We calculate the maximum zone-centre phonon frequency without LO shift of 11 crystals that contain arsenic with MACE-MPA-0+D3(BJ) in MACE 0.3.16, one candidate at a time, until one comes within 20 cm⁻¹ of 216 cm⁻¹. Each candidate's volume per atom is known from previous calculations and is listed below.

```
candidate	structure	volume per atom (Å³)
ZnSnAsP	I2_12_12_1	23.85
AgAsH4O4	P2/m	10.20
Al5As3P2	R3m	21.66
Al8As5P3	P2	21.71
Cd2AsBr	P3m1	31.21
Al4SbAsP2	P-42m	22.59
As4S3O3	C2	20.58
GaInAs2	P3m1	25.93
Al3BiAs2	Imm2	25.19
HfTiAs2Br2	Pm	24.69
Al4AsP3	Amm2	20.71
```

Earlier results for crystals that contain arsenic show that those with a larger volume per atom mostly have a lower maximum zone-centre phonon frequency without LO shift. This guides which candidate to try next.

Our first calculation is for ZnSnAsP, with a result of 324 cm⁻¹.

Above target. Going to a larger volume per atom, we calculate Al3BiAs2 (25.19 Å³) and get 345 cm⁻¹.

With Al3BiAs2, the result moved away from the target. The volume per atom is a useful guide here, but not a complete one. We need to come down, so we try GaInAs2, whose volume per atom of 25.93 Å³ is larger. The calculation gives 247 cm⁻¹.

We need to come down, so we try Cd2AsBr, whose volume per atom of 31.21 Å³ is larger. The calculation gives 213 cm⁻¹.

This crystal meets the target within the tolerance. The search took four runs in total.